Locating a crystal of a given volume per atom among crystals that contain gallium

Among 12 crystals that contain gallium, we look for a volume per atom of 12.549 Å³, within 0.500 Å³, and run MACE-MPA-0 in MACE on one candidate at a time.

The following table lists the mean atomic mass, known beforehand for every candidate.

```json
[
  {"candidate": "La2GaInO6 (R3)", "mean atomic mass (u)": 56},
  {"candidate": "Ga2B2Sb3P (R3m)", "mean atomic mass (u)": 70},
  {"candidate": "AlGaIn3As2P3 (Pm)", "mean atomic mass (u)": 68},
  {"candidate": "ScGa2BN4 (P3m1)", "mean atomic mass (u)": 31},
  {"candidate": "AlGa3As2P2 (Pm)", "mean atomic mass (u)": 56},
  {"candidate": "GaIn3Se3S3 (P1)", "mean atomic mass (u)": 75},
  {"candidate": "Cs2LiGaI6 (P4/mmm)", "mean atomic mass (u)": 110},
  {"candidate": "Mn2GaInNi4 (R-3m)", "mean atomic mass (u)": 66},
  {"candidate": "Ga2Cd3O6 (R3m)", "mean atomic mass (u)": 52},
  {"candidate": "Lu2GaPt8Sb (R3m)", "mean atomic mass (u)": 175},
  {"candidate": "Ti2GaCu (I4/mmm)", "mean atomic mass (u)": 57},
  {"candidate": "Ga5InN6 (R3)", "mean atomic mass (u)": 46}
]
```

The search draws on earlier results for crystals that contain gallium, in which the volume per atom is mostly larger where the mean atomic mass is higher. The search starts with GaIn3Se3S3 and yields 23.662 Å³. Too high. The next candidate, ScGa2BN4, has a lower mean atomic mass (31 u) and yields 10.852 Å³. A linear estimate from the last two results suggests a mean atomic mass of about 37 u. Among those left, Ga5InN6 is closest with 46 u. Its result is 12.282 Å³. It is the crystal the search is after, so no further candidate is checked.